We search 10 films with (10-10) faces for one with a surface energy of 3.1 J/m², give or take 0.1 J/m², running LDA in VASP 6.6.1 for one candidate at a time. Earlier calculations supply the mean nearest-neighbour distance of the candidates. They appear in the following table.

| candidate | crystal structure | film | mean nearest-neighbour distance (Å) |
|---|---|---|---|
| LiCu2Sn(10-10) | P6_3/mmc | 3.6 Å | 2.430 |
| CuPtSn2(10-10) | P-3m1 | 14.1 Å | 2.611 |
| ScAlN2(10-10) | R-3m | 3.5 Å | 1.935 |
| YSc2N3(10-10) | P-3m1 | 11.2 Å | 2.119 |
| Co2NiSi6(10-10) | P-3m1 | 13.0 Å | 2.263 |
| CuSn(10-10) | NiAs type | 7.1 Å | 2.510 |
| AlInS3(10-10) | P6_3/mmc | 6.8 Å | 2.361 |
| HfTi2CN2(10-10) | P-3m1 | 5.3 Å | 1.948 |
| CoAgSb2(10-10) | P-3m1 | 3.5 Å | 2.531 |
| PdSb(10-10) | NiAs type | 10.6 Å | 2.665 |

Within films with (10-10) faces, earlier results show that a larger mean nearest-neighbour distance mostly means a lower surface energy. The search relies on this rule for these crystals only.

The calculation for CoAgSb2(10-10), our first pick, gives 0.9 J/m². Since the value is too low, we try HfTi2CN2(10-10), which has a smaller mean nearest-neighbour distance (1.948 Å). Result: 3.6 J/m². Linear estimate: a mean nearest-neighbour distance of about 2.056 Å. Nearest remaining candidate: YSc2N3(10-10) (2.119 Å). Result: 3.3 J/m². The linear estimate from the last two results points to a mean nearest-neighbour distance near 2.233 Å. The closest remaining candidate is Co2NiSi6(10-10), at 2.263 Å. Result: 2.2 J/m². The search stops here after four runs. The results so far and the search rule put the wanted mean nearest-neighbour distance between 2.119 Å and 2.263 Å, but none of the untried candidates falls in that range. The closest result is 3.3 J/m² for YSc2N3(10-10).